Goal: an electron affinity of 3.120 eV, with a tolerance of 0.060 eV. Candidates: 16 films with (100) faces. Method: r2SCAN in GPAW, one crystal per run.

For each candidate, earlier calculations have already given the band gap:

| candidate | crystal structure | film | band gap (eV) |
|---|---|---|---|
| Al2PN(100) | P-4m2 | 16.0 Å | 1.04 |
| Cu2GeS3(100) | Imm2 | 3.7 Å | 1.05 |
| HfSnO4(100) | P2_1/m | 11.3 Å | 2.70 |
| K5Br2Cl3(100) | C2/m | 6.6 Å | 3.94 |
| InI(100) | Cmcm | 4.7 Å | 2.37 |
| CdHgS2(100) | Pca2_1 | 10.8 Å | 1.46 |
| In5Sb3P2(100) | Imm2 | 6.6 Å | 0.61 |
| GeSn(100) | Pmna | 4.3 Å, H-capped | 1.75 |
| Cs2PdI6(100) | I4/mmm | 4.4 Å | 1.12 |
| HfNbO4(100) | P-42_1m | 9.6 Å | 0.56 |
| SiSn(100) | Imm2 | 6.3 Å, H-capped | 1.59 |
| SiGe4(100) | C2/m | 5.7 Å, H-capped | 2.04 |
| Si2Sn(100) | I-4m2 | 4.1 Å, H-capped | 1.58 |
| AlGa4Sb5(100) | Imm2 | 6.6 Å | 0.29 |
| Si2Ge3Sn(100) | I-4m2 | 8.1 Å, H-capped | 1.07 |
| RbKS3(100) | Cmc2_1 | 11.0 Å | 1.73 |

For films with (100) faces, a larger band gap has mostly come with a smaller electron affinity in earlier results, and the choice uses this.

1. Starting with Si2Sn(100) gives 3.369 eV.
2. Too high. A crystal with a larger band gap comes next: RbKS3(100), at 1.73 eV. It gives 3.061 eV.

This is the crystal that was looked for.